**Setting the volume per atom of Cs2TeCl6 (Fm-3m) by pressure**

The volume per atom of Cs2TeCl6 (Fm-3m) depends on the pressure. Target: 31.53 Å³, tolerance 0.20 Å³. Each run is a PBEsol calculation in VASP 6.6.1. Runs are possible at 0, 1, 2 and 3 GPa only.

The first run is at 1 GPa. It gives 29.36 Å³.

It is known that pressure lowers the volume per atom. The value is too low, so 0 GPa is the next setting. It gives 31.49 Å³. This falls within the tolerance, and the search is done.